At which biaxial strain in the (100) plane does the mean nearest-neighbour distance of CeGa6Pd (P4/mmm) reach 2.588 Å? A deviation of 0.003 Å is allowed. The runs use r2SCAN in VASP 6.6.1. The settings at which a calculation may be performed are restricted to -3, -2, -1 and 0 %.

At 0 %, the first run yields 2.602 Å. So far the result was too high. It is known that stretching a crystal usually moves its atoms apart. That pointed to -1 % as the next setting. The run gave 2.590 Å. This is within the tolerance. The search ends here.